We require a crystal, from 13 crystals that contain aluminium, whose formation energy is -0.48 eV/atom (tolerance 0.10 eV/atom). Each candidate is calculated in turn with VASP 6.6.1 at the PBEsol level. The following table gives the known mean atomic mass for every candidate.

```
candidate,mean atomic mass (u)
Ti2NbAl5 (Pmm2),40.44
AlPO4 (P6_422),20.33
Al2InN3 (P3m1),35.13
AlGa3Cu4O8 (C2/m),38.65
Al3Ga2AsP4 (R3m),41.92
MgHfAl2O6 (R32),35.28
Ta3NbAl8 (P3m1),70.97
AlIn4As3N2 (Cm),73.90
Al2GaInO6 (Cm),33.45
Al4SiO8 (C2/m),20.31
ZrTaAl2 (P4/mmm),81.53
Al4Ga3In3Sb10 (Pm),93.96
Al2Ga4As5N (P3m1),60.12
```

Among crystals that contain aluminium, a higher mean atomic mass has generally gone with a higher formation energy in earlier results, and the search is steered accordingly. First candidate: AlIn4As3N2, giving a formation energy of -0.02 eV/atom. Being too high, this points towards a lower mean atomic mass. The candidate Al2Ga4As5N, with a mean atomic mass of 60.12 u, gives -0.22 eV/atom. The straight line through the two latest results meets the target at a mean atomic mass of about 42.21 u. Among the remaining crystals Al3Ga2AsP4, with 41.92 u, is closest, and its result is -0.47 eV/atom. That identifies the crystal sought. The search is complete after three runs.